I am looking for a crystal among 11 crystals of space group P6_3/mmc whose density is 5.43 g/cm³, give or take 0.30 g/cm³. Each candidate is calculated separately with LDA in VASP. The table below gives the known mean atomic mass of each candidate.

```
candidate  mean atomic mass (u)
Ti2CS                     34.95
CaGa2                     59.84
BaO                       76.66
TaS2                      81.69
LaSb                     130.34
ZnS                       48.72
Sb                       121.76
Tl                       204.38
Ru                       101.07
Be                         9.01
Re2C                     128.14
```

I picked the candidate using earlier results for crystals of space group P6_3/mmc, where the density is mostly higher when the mean atomic mass is higher.

1. The first candidate is ZnS, with a density of 4.36 g/cm³.
2. Below the target, so next comes CaGa2, whose mean atomic mass is higher at 59.84 u. It gives 5.05 g/cm³.
3. The value lies below the target, which points to a higher mean atomic mass. The next candidate is TaS2, with 81.69 u, and it yields 7.59 g/cm³.
4. A linear estimate from the last two results points to a mean atomic mass near 63.11 u. The closest remaining crystal is BaO, at 76.66 u, which gives 5.30 g/cm³.

That is within tolerance of the target, so this is the crystal the search was for.